Selecting a crystal from crystals that contain nitrogen by its mean nearest-neighbour distance

The task is to identify, among 12 crystals that contain nitrogen, a crystal whose mean nearest-neighbour distance equals 2.004 Å within 0.020 Å. Calculations are performed with PBEsol in VASP for one candidate at a time.

Already available for every candidate is the mean atomic mass, listed in the following table.

| candidate | structure | mean atomic mass (u) |
|---|---|---|
| Zr4Hf2CN5 | P3m1 | 67 |
| Cr3PtN | Pm-3m | 73 |
| ScGaB2N4 | I-4 | 24 |
| Ge2SiN4 | Pm | 33 |
| TiRuCN | P6_3mc | 44 |
| Y2ScAlN4 | Cmmm | 38 |
| YAl2Ga2InN6 | C2 | 40 |
| InB2N3 | Cmc2_1 | 30 |
| NbCrSi4N6 | P-3m1 | 28 |
| HfW2CN2 | P3m1 | 98 |
| Al5GaP2N4 | P31m | 27 |
| Sc2CN | P4/mmm | 29 |

Among crystals that contain nitrogen, a higher mean atomic mass has in earlier results mostly gone together with a larger mean nearest-neighbour distance. The search uses this to decide which candidate to try.

The first candidate is NbCrSi4N6, for which the mean nearest-neighbour distance comes out as 1.955 Å. To raise the value toward the target, a crystal with a higher mean atomic mass is chosen next: Ge2SiN4, at 33 u, which gives 1.785 Å. With Ge2SiN4 the value moved in the wrong direction, so the mean atomic mass alone does not decide the result. Nevertheless, the search is continued. Because the last result is too low, we move to Zr4Hf2CN5, whose mean atomic mass of 67 u is higher. The calculation yields 2.263 Å. By a straight line through the last two results, the target lies near a mean atomic mass of 49 u. TiRuCN comes closest among the rest (44 u) and gives 2.001 Å. With this value inside the tolerance, the crystal sought has been found, and the search ends after four runs.